Among 12 cadmium-doped crystals, the one with a substitution energy of 0.563 eV is to be found, to within 0.050 eV. The candidates are calculated one at a time in CP2K with LDA.

Earlier calculations have provided the distance to the site's neighbours of all candidates. They are collected in the following table.

\begin{tabular}{lrrr}
\hline
candidate & crystal structure & defect & mean distance to neighbours (Å) \\
\hline
CaF2 & fluorite & Cd-doped, cell of 48 atoms & 2.32 \\
In2SnBi2 & C2/m & Cd-doped, cell of 30 atoms & 2.95 \\
ZnIn2Se4 & I-4 & Cd-doped, cell of 35 atoms & 2.61 \\
GaTe & P6\_3/mmc & Cd-doped, cell of 32 atoms & 2.69 \\
AlSb & Pa-3 & Cd-doped, cell of 32 atoms & 2.78 \\
GeSb2Te3S & R3m & Cd-doped, cell of 28 atoms & 3.00 \\
LaMgNi4 & F-43m & Cd-doped, cell of 24 atoms & 2.93 \\
GeSb2Te4 & R-3m & Cd-doped, cell of 28 atoms & 2.98 \\
GaInSbP & P3m1 & Cd-doped, cell of 36 atoms & 2.64 \\
GaInSb2 & P3m1 & Cd-doped, cell of 36 atoms & 2.73 \\
BiSb5Te6Se3 & Cm & Cd-doped, cell of 30 atoms & 2.93 \\
AlGaBiAs & R3m & Cd-doped, cell of 28 atoms & 2.71 \\
\hline
\end{tabular}

For cadmium-doped crystals, the distance to the site's neighbours and the substitution energy have mostly moved in opposite directions in earlier results: a larger distance to the site's neighbours went with a lower substitution energy. The next candidate is chosen on this basis.

To begin with, the substitution energy of Cd-doped CaF2 is calculated. It is 5.693 eV.

The result lies above the target. For this reason Cd-doped In2SnBi2 is taken next, as its distance to the site's neighbours is larger (2.95 Å). A value of 0.139 eV is obtained.

The value is too low. The next candidate is therefore Cd-doped LaMgNi4, whose distance to the site's neighbours of 2.93 Å is smaller, and 0.073 eV is found for it.

The result for Cd-doped LaMgNi4 has moved away from the target, against the rule of thumb. So distance to the site's neighbours is not all that counts, and the search is continued. A smaller distance to the site's neighbours should bring the value up, so Cd-doped AlSb is chosen, with 2.78 Å. Its result is 0.396 eV.

If a straight line is drawn through the last two results, the target is expected at a distance to the site's neighbours of about 2.70 Å. The closest candidate left is Cd-doped AlGaBiAs (2.71 Å), for which 0.589 eV is obtained.

This crystal is therefore the one that was looked for, and the search is complete.